We search 11 crystals that contain tin for a mean nearest-neighbour distance of 2.7300 Å within 0.0200 Å. The mean nearest-neighbour distance of each candidate is calculated separately with optB86b-vdW in VASP 6.6.1. The mean atomic mass is available for all candidates and appears in the following table.

\begin{tabular}{lrr}
\hline
candidate & structure & mean atomic mass (u) \\
\hline
AlCuSn & Ima2 & 69.75 \\
YSn3 & Cu3Au type & 111.26 \\
SnPbSeS & Pmm2 & 109.24 \\
Ti4AlW2Sn & R-3m & 88.11 \\
PtSnSe2S2 & Pm & 89.31 \\
Cu2ZnSnS4 & I-4 & 54.93 \\
SnPb3O & Pm-3m & 151.26 \\
Si2Sn & P6/mmm & 58.29 \\
LiZnAuSn & F-43m & 97.00 \\
CoNiSn8 & C222 & 106.73 \\
CuPtSn2 & P-3m1 & 124.01 \\
\hline
\end{tabular}

Among crystals that contain tin, a higher mean atomic mass mostly goes with a larger mean nearest-neighbour distance. This is known from earlier results. We use it to choose the next candidate.

The first calculation, for YSn3, gives 3.3127 Å.

Since the value is too high, Cu2ZnSnS4 is taken next for its lower mean atomic mass of 54.93 u. The result is 2.3263 Å.

The last two results, joined by a straight line, point to a mean atomic mass of about 77.98 u. AlCuSn is nearest among those left (69.75 u) and gives 2.6648 Å.

The value lies below the target. The next choice is Ti4AlW2Sn, with a higher mean atomic mass of 88.11 u. It gives 2.7203 Å.

This crystal is the one that was sought. Its value matches the target of 2.7300 Å within the tolerance.